**Finding the biaxial strain in the (11-20) plane that gives AlCuO2 (P6_3/mmc) the wanted mean nearest-neighbour distance**

The question was at which biaxial strain in the (11-20) plane the mean nearest-neighbour distance of AlCuO2 (P6_3/mmc) comes to 1.85 Å, within 0.01 Å. I answered it by calculations with r2SCAN+D3(BJ)-ATM in the unnamed plane-wave code. Please keep in mind that the runs are restricted to -3.6, -2.4, -1.2 and 0 %.

The calculation at 0 %, the first of the series, gave 1.87 Å. With the result too high, I relied on the fact that stretching a crystal usually moves its atoms apart. That points towards -2.4 %, which gave 1.82 Å.

A linear estimate from the last two runs places the target at about -1.0 %. I ran the nearest available setting, -1.2 %, and obtained 1.85 Å. As this is within the tolerance, no further runs were needed. The search took three runs in total.

The runs described above are listed below in the order in which they were made.

| strain (%) | mean nearest-neighbour distance (Å) |
|---|---|
| 0 | 1.87 |
| -2.4 | 1.82 |
| -1.2 | 1.85 |